For BaSn2PbO6 (Pmm2), we look for the pressure at which the lattice parameter c comes to 4.038 Å, allowing a deviation of 0.007 Å. Each run uses PBE in Quantum ESPRESSO. Calculations are available only at the following settings: 0, 4, 8 and 16 GPa.

At 0 GPa, the first result is 4.176 Å. So far the result is too high. We know that pressure usually shortens the lattice parameters. Following that, the next run uses 8 GPa and yields 4.099 Å. From a linear estimate based on the last two results, the target lies near 14.3 GPa. At 16 GPa, the closest setting, the result is 4.039 Å. Here the result meets the target within the tolerance, and the search is complete after three runs.